Selecting from crystals that contain molybdenum by Young's modulus

Which of the 12 crystals that contain molybdenum has a Young's modulus of 82.9 GPa, within 10.0 GPa? We calculate the Young's modulus of one candidate after another with PET-MAD-S 1.6 in UPET 0.3.1.

Earlier calculations provide the formation energy for each of the candidates, which we collect in the table below.

```json
[
  {"candidate": "Zr2NbMo2C5", "structure": "I4/mmm", "formation energy (eV/atom)": -0.49},
  {"candidate": "Hf2Ti3Mo3N8", "structure": "Pm", "formation energy (eV/atom)": -1.35},
  {"candidate": "GaMo2", "structure": "P6_3/mmc", "formation energy (eV/atom)": 0.12},
  {"candidate": "TiMoGe2", "structure": "P4mm", "formation energy (eV/atom)": -0.30},
  {"candidate": "NbMo", "structure": "Imma", "formation energy (eV/atom)": -0.08},
  {"candidate": "TaW2Mo3", "structure": "P4/mmm", "formation energy (eV/atom)": -0.08},
  {"candidate": "Ta5MoC6", "structure": "P-3m1", "formation energy (eV/atom)": -0.60},
  {"candidate": "TiMoSi2", "structure": "Pmmm", "formation energy (eV/atom)": -0.31},
  {"candidate": "VMoN2", "structure": "Imm2", "formation energy (eV/atom)": -0.96},
  {"candidate": "TiMoN2", "structure": "Pnnm", "formation energy (eV/atom)": -1.16},
  {"candidate": "Nb4WMo3", "structure": "I4/mmm", "formation energy (eV/atom)": -0.07},
  {"candidate": "AlRu2Mo", "structure": "Heusler", "formation energy (eV/atom)": -0.38}
]
```

To decide which candidate to try, we rely on earlier results for crystals that contain molybdenum, in which those with a higher formation energy mostly have a lower Young's modulus. The search starts with AlRu2Mo, for which the result is 228.9 GPa. The result is too high, so we pick GaMo2, which has a higher formation energy of 0.12 eV/atom. Its calculation gives 85.5 GPa. With 85.5 GPa, GaMo2 meets the target of 82.9 GPa, and the search ends after two runs.